### Search for the pressure that sets the mean nearest-neighbour distance of Co2CuS4 (spinel)

The aim is to find the pressure at which Co2CuS4 (spinel) has a mean nearest-neighbour distance of 2.215 Å, within 0.004 Å. The mean nearest-neighbour distance is calculated with CHGNet 0.3.0 in the chgnet package. Calculations are available only at 0, 2.5, 5 and 10 GPa.

The first run, at 0 GPa, gives 2.259 Å. It is known that pressure usually brings the atoms closer together. With the value so far too high, the search moves to 2.5 GPa, which yields 2.237 Å. From a linear estimate through the last two points, the target lies at about 5.0 GPa. The run at the nearest available setting, 5 GPa, gives 2.216 Å. With this result inside the tolerance, the search is complete after three runs.